Matching a target minimum direct gap within crystals of space group P-1

Which of 9 crystals of space group P-1 has a minimum direct gap of 0.86 eV, within 0.09 eV? The minimum direct gap is calculated with PBE+D3(BJ) in Quantum ESPRESSO, one candidate at a time. For all candidates the mean atomic mass is known in advance:

| candidate | mean atomic mass (u) |
|---|---|
| BiPF10 | 36 |
| KBH8O7 | 10 |
| LiBH8O7 | 8 |
| NaBH8O7 | 9 |
| IO3 | 44 |
| As2S3 | 49 |
| RbBH8O7 | 13 |
| P2S3 | 32 |
| HgSbS3 | 84 |

For crystals of space group P-1, earlier results suggest that a higher mean atomic mass usually comes with a smaller minimum direct gap, so the choice follows that trend.

The calculation for As2S3, the first candidate, gives a minimum direct gap of 1.78 eV.

This is too high, so a crystal with a higher mean atomic mass is taken next: HgSbS3, with 84 u. It gives 0.89 eV.

The search ends here after two runs: this crystal meets the target.